# Selection by effective hole mass among single layers

The aim is to find which of 12 single layers has an effective hole mass of 0.49 mₑ, within 0.04 mₑ. The effective hole mass is calculated for one candidate at a time with PBEsol in GPAW. Values of minimum direct gap from earlier calculations are available for all candidates and are given below.

| candidate | minimum direct gap (eV) |
|---|---|
| AlGaTl2Te2Se2 | 0.789 |
| Hf4SeS7 | 0.926 |
| PbI2 | 2.800 |
| CsF | 4.676 |
| Hf2SnS6 | 1.516 |
| W3MoSe8 | 1.580 |
| Pb4TeSeS2 | 1.101 |
| GeSnPCl | 1.271 |
| AgBiAs2Se6 | 0.691 |
| PbS | 1.519 |
| Ta2BiPS4O4 | 2.402 |
| W3TeSe5 | 1.615 |

Earlier results for single layers show that a larger minimum direct gap mostly goes with a larger effective hole mass. This tendency guided the choice of candidates.

1. The first calculation, for Ta2BiPS4O4, yields an effective hole mass of 2.57 mₑ.
2. This result is too high, so a crystal with a smaller minimum direct gap is taken next: AgBiAs2Se6, with 0.691 eV. It gives 0.22 mₑ.
3. A linear estimate based on the two most recent results suggests a minimum direct gap near 0.888 eV. Calculated next is Hf4SeS7, the nearest remaining at 0.926 eV, giving 0.23 mₑ.
4. This result is too low, so a crystal with a larger minimum direct gap is taken next: GeSnPCl, with 1.271 eV. It gives 0.32 mₑ.
5. The straight line through the two latest results indicates a minimum direct gap of about 1.923 eV. Among those left, W3TeSe5, at 1.615 eV, is nearest. It yields 0.46 mₑ.

Its value lies within the tolerance, and it is thus the crystal sought.